Tuning the mean nearest-neighbour distance of CsO (Immm) by share of Cs replaced by Rb

For CsO (Immm), we seek the share of Cs replaced by Rb at which the mean nearest-neighbour distance equals 2.1747 Å within 0.0030 Å, using PBEsol calculations in VASP. For reference, the available settings are 0, 25, 50, 75 and 100 %, and no others.

A first run is made at 0 %. The result is 2.2048 Å. A value above the target at the outermost setting leaves settings on one side only. The next, 50 %, yields 2.1762 Å. The result meets the target within the tolerance, which ends the search after two runs.